I had 13 crystals that contain zirconium and wanted one with a minimum direct gap of 3.8 eV, give or take 0.1 eV. Using r2SCAN+rVV10 in VASP, I calculated the minimum direct gap for one candidate after another. I started from earlier calculations, which provide the mean nearest-neighbour distance of every candidate, as listed below.

| candidate | mean nearest-neighbour distance (Å) |
|---|---|
| ZrO2 (Pca2_1) | 2.069 |
| ZrHfSe2S2 (Pm) | 2.585 |
| MgZrO3 (P4mm) | 2.011 |
| PbZrO3 (cubic perovskite) | 2.248 |
| Zr3N4 (I-43d) | 2.072 |
| ZrHf2Se6 (P-31m) | 2.669 |
| ZrO2 (rutile) | 2.099 |
| Sr2ZrPbO6 (Pmm2) | 2.192 |
| Zr2SN2 (P-3m1) | 2.271 |
| ZrSiO4 (I-4m2) | 1.825 |
| Ba2ZrTiO6 (P4mm) | 2.143 |
| Sr2ZrTiO6 (Pmm2) | 2.096 |
| ZrHfSe4 (P2/m) | 2.671 |

In earlier results for crystals that contain zirconium, a larger mean nearest-neighbour distance is mostly paired with a smaller minimum direct gap. I used that pattern to decide which candidate to try.

The first candidate is Sr2ZrPbO6, and its minimum direct gap comes out as 1.8 eV. The value is too low, so the next candidate has a smaller mean nearest-neighbour distance: MgZrO3, at 2.011 Å, giving 3.0 eV. The linear estimate from the last two results is a mean nearest-neighbour distance of about 1.890 Å. ZrSiO4, with 1.825 Å, is nearest among those left and gives 3.8 eV. With this, the search is over: this crystal is the one I was after.